Task: find the share of Te replaced by Se at which the volume per atom of BiSbTe2S (Cm) reaches 29.3 Å³, within 0.2 Å³. Calculations with PET-OMat-S+D3(BJ) in UPET. Runs are available only at 0, 25, 50, 75 and 100 %.

Initial setting 0 %, result 29.9 Å³. Result of the first run is above the target. That run already sat at the limit of the range, so the search can only move one way. 50 % gives 28.6 Å³. A line through the last two results gives about 23 %. Nearest setting is 25 %, result 29.4 Å³. That meets the tolerance. No further runs needed.

The runs so far are listed below in chronological order.

```
share replaced (%),volume per atom (Å³)
0,29.9
50,28.6
25,29.4
```